For Ga4Bi2SbP (I-42m), find the pressure at which the lattice parameter c comes to 12.070 Å within 0.007 Å. Each run is a calculation with PBE+D3 in GPAW 26.7.0. Results can be obtained for 0, 0.5, 1, 1.5 and 2 GPa, and for no other settings.

At 0 GPa, the first run gives 12.219 Å. Next step: 0.5 GPa, chosen because the value is too high and pressure usually shortens the lattice parameters. This run gives 12.180 Å. From the last two runs, a linear estimate gives about 1.91 GPa. Of the settings available, 2 GPa is nearest: 12.072 Å. Since this lies within the tolerance of the target value, no further runs are needed.